## Volume per atom of Sr2Y2P2C (P-6m2) as a function of strain along [1-100] under uniaxial stress

For Sr2Y2P2C (P-6m2), the strain along [1-100] under uniaxial stress is sought that gives a volume per atom of 26.587 Å³, with a tolerance of 0.020 Å³. All runs use PBEsol in SIESTA 5.4.2. Calculations can be carried out at the following settings only: -1.5, 0, +1.5 and +3 %.

First setting: +1.5 %. Result: 26.481 Å³. At this stage the result is too low, and stretching a crystal usually gives it more volume. Setting +3 % is therefore run next. It gives 26.587 Å³. This is within the tolerance, and the search ends.